Which of 11 crystals of space group C2/m has a formation energy of -0.5803 eV/atom, within 0.0800 eV/atom? Candidates are calculated one at a time with MACE-MPA-0 in MACE.

Earlier calculations provide the mean nearest-neighbour distance for all candidates, as listed below.

| candidate | mean nearest-neighbour distance (Å) |
|---|---|
| Al4GeO8 | 1.81 |
| Y2Sc5N7 | 2.26 |
| NaLiCO3 | 1.60 |
| Nb2S5 | 2.33 |
| Mg5CdO6 | 2.11 |
| NaScMn4As4 | 2.50 |
| Al4CoCu | 2.58 |
| SiGeSn2O8 | 1.88 |
| TaAsP | 2.49 |
| AlRh | 2.53 |
| Y3Sc2AlN6 | 2.25 |

For crystals of space group C2/m, earlier results indicate that the formation energy is mostly higher when the mean nearest-neighbour distance is larger. This rule guided the next choice. The first candidate is Al4GeO8, with a formation energy of -2.8572 eV/atom. The value is under the target. Next is Al4CoCu, whose mean nearest-neighbour distance is larger, at 2.58 Å. The result is -0.2189 eV/atom. A straight line through the last two results puts the target at a mean nearest-neighbour distance of about 2.47 Å. Of the candidates left, TaAsP comes nearest, with 2.49 Å, and it gives -0.5452 eV/atom. This crystal is therefore the one that was looked for.